# Share of S replaced by Se and the lattice parameter c of NaInS2 (R-3m)

We look for the share of S replaced by Se that brings the lattice parameter c of NaInS2 (R-3m) to 6.992 Å (tolerance 0.020 Å), calculating with PET-OMAD-S in UPET 0.3.1. Runs are only possible at the settings 0, 25, 75 and 100 %.

The search begins at 100 %, with a result of 7.340 Å. 75 % is tried next and gives 7.250 Å. It was the only direction left, because the first run used an extreme setting and its value was too high. From a linear estimate the target lies at about 3 %. Running at the nearest setting, 0 %, yields 6.994 Å. This meets the target of 6.992 Å within tolerance, and the search ends after three runs in total.